**Search over share of Ni replaced by Cu for a set distance to the site's neighbours of Ni (hcp)**

Goal for Ni (hcp): find the share of Ni replaced by Cu that gives a distance to the site's neighbours of 2.5026 Å, to within 0.0008 Å. Runs are done in LAMMPS 22 Jul 2025 at the EAM level. The available settings are 0, 2.78, 4.17 and 6.25 %, and no others can be run.

At 6.25 % the result is 2.5055 Å. First run used the outermost setting, and the value was too high. That leaves settings on one side only. Next: 2.78 %, which gives 2.5005 Å. Drawing a straight line through the two latest results points to roughly 4.2 %. At 4.17 %, the nearest setting, the value is 2.5024 Å. That is within the tolerance of the target, so the search stops here.